For AlAs (zinc blende), which biaxial strain in the (111) plane gives a strain normal to the plane of 1.027 %? A result within 0.100 % counts. We find out with r2SCAN+D4 in the unnamed plane-wave code. The calculations can be done at -2, -1, +1 and +2 %. No other settings are available.

At +2 %, the first run gives -0.951 %. With the value too low, we look to what we know: a crystal that is stretched in a plane usually gets thinner across it. This points to -1 %, which gives 0.503 %. A straight line through the last two points meets the target at roughly -2.1 %. So we try -2 % next. The result is 1.022 %. The search ends here, after three runs, since this result meets the target within the tolerance.